Finding the biaxial strain in the (100) plane at which Cu3PTe4 (I-42m) reaches a target density

Using VASP with r2SCAN, we search for the biaxial strain in the (100) plane that gives Cu3PTe4 (I-42m) a density of 5.90 g/cm³, accepting any result within 0.01 g/cm³ of this value. The setup permits computations at -2, -1, 0, +1 and +2 %, and no further settings are included in the series.

Starting at 0 %, we obtain 5.94 g/cm³. As the current result is too high and stretching a crystal usually lowers its density, the search continues on the side this indicates, with +1 %. That run gives 5.89 g/cm³. The result therefore agrees with the target of 5.90 g/cm³ within the tolerance, and no further runs are needed.